## A search by density among crystals that contain sulfur

We search 14 crystals that contain sulfur for one whose density equals 4.3 g/cm³ within 0.2 g/cm³. Each candidate in turn gets a calculation with PBE in VASP 6.6.1. Each candidate comes with a known mean atomic mass, as listed below:

| candidate | mean atomic mass (u) |
|---|---|
| Ba3SbS2 (P6/mmm) | 99.64 |
| MgS (P-3m1) | 28.18 |
| MgTl2S2 (P-3m1) | 99.44 |
| Sc5S (P-3m1) | 42.81 |
| Hf3SnS4 (P4/mmm) | 97.80 |
| ZnCd2Se2S (P6/mmm) | 80.03 |
| In2S (R3m) | 87.23 |
| Cd4Se3S (Cm) | 89.83 |
| Zn4S3O (C2) | 46.71 |
| V3MoS8 (P-6m2) | 42.10 |
| Mg3S2 (P1) | 27.41 |
| BaS (P2_1/m) | 84.70 |
| NdBi2S3 (P4/mmm) | 109.73 |
| AgPdS3 (cubic perovskite) | 62.09 |

Earlier results for crystals that contain sulfur show that those with a higher mean atomic mass mostly have a higher density, and this guides the choice of the next candidate. The first candidate, MgS, gives 2.6 g/cm³. The value falls short, so the search moves to a higher mean atomic mass. AgPdS3, at 62.09 u, returns 4.7 g/cm³. From a straight line through the last two results, the target corresponds to a mean atomic mass of about 55.63 u. Of the crystals left, Zn4S3O (46.71 u) fits best and returns 4.3 g/cm³. So the search ends here, with the crystal it looks for.